# Search among films with (110) faces that contain nickel for a crystal with the wanted maximum atomic spin moment

Among 10 films with (110) faces that contain nickel, we look for one whose maximum atomic spin moment equals 3.6 μB, within 0.1 μB, calculating one candidate after another with PBEsol in VASP 6.6.1. The following table lists the density of states near the Fermi level for each candidate, taken from earlier calculations.

| candidate | crystal structure | film | DOS within 0.2 eV of the Fermi level (states/eV per atom) |
|---|---|---|---|
| NiCu(110) | C2/m | 4.7 Å | 1.3 |
| Mn2ZnNi(110) | P4/mmm | 8.2 Å | 0.7 |
| NiAg(110) | CsCl type | 17.0 Å | 1.3 |
| Co3Ni(110) | P4/mmm | 3.4 Å | 1.3 |
| Fe5Ni4Pt(110) | P4/mmm | 5.4 Å | 1.0 |
| Fe2Co3Ni(110) | Pmm2 | 4.0 Å | 1.1 |
| FeNi3B2(110) | Fmm2 | 3.6 Å | 0.9 |
| Fe3NiB2(110) | Fmm2 | 7.2 Å | 0.7 |
| Ni3Cu2(110) | I4/mmm | 5.2 Å | 1.5 |
| CoNiPtRu(110) | P4mm | 5.6 Å | 1.5 |

Earlier results for films with (110) faces that contain nickel show that those with a higher density of states near the Fermi level mostly have a smaller maximum atomic spin moment. This guides the choice of the next candidate.

The search begins with Ni3Cu2(110). Its maximum atomic spin moment comes out at 0.7 μB. Too low, so we turn to Mn2ZnNi(110), whose density of states near the Fermi level of 0.7 states/eV per atom is lower. It gives 3.6 μB. This crystal matches the target of 3.6 μB, so no further candidate is needed.